Task: among 12 crystals that contain lead, find one with a minimum direct gap of 1.9 eV, within 0.2 eV. Method: HSE06@PBE. Program: GPAW. One candidate per run. The crystal structures were relaxed beforehand with PBEsol, a different method. Each candidate's mean atomic mass is already available:

\begin{tabular}{lr}
\hline
candidate & mean atomic mass (u) \\
\hline
CaZrHfPbO6 (I-4) & 61.30 \\
CsPbI3 (P4/mbm) & 144.16 \\
LiPbBO4 (I-4) & 41.28 \\
NaLaPb2O6 (I-42m) & 67.23 \\
PbSeO4 (C2/c) & 58.36 \\
Pb2TeSe (Pmc2\_1) & 155.24 \\
HgPbO2 (R-3m) & 109.95 \\
Cd4Pb4SeS7 (Cm) & 98.86 \\
CaPbSe2 (R-3m) & 101.31 \\
Ta2PbO6 (P-31m) & 73.90 \\
Cs2SnPbIBr5 (Pmmm) & 111.81 \\
HgPb4SeS4 (Cm) & 123.66 \\
\hline
\end{tabular}

Among crystals that contain lead, a higher mean atomic mass mostly goes with a smaller minimum direct gap, according to earlier results. We use this to choose the next candidate. HgPb4SeS4 is calculated first. The minimum direct gap is 1.4 eV. This is too low. The next choice is Cs2SnPbIBr5, whose mean atomic mass is lower, at 111.81 u. It gives 1.1 eV. This step went away from the target, although the rule of thumb said otherwise. So the mean atomic mass does not explain everything. Cs2SnPbIBr5 is set aside, and the search continues. Since the value is too low, the search moves to a lower mean atomic mass. The choice is Cd4Pb4SeS7 (98.86 u), which gives 2.2 eV. A straight line through the last two results puts the target at a mean atomic mass of about 102.39 u. Of the candidates left, CaPbSe2 comes nearest with 101.31 u, and it gives 1.9 eV. This crystal is the one sought. The search ends.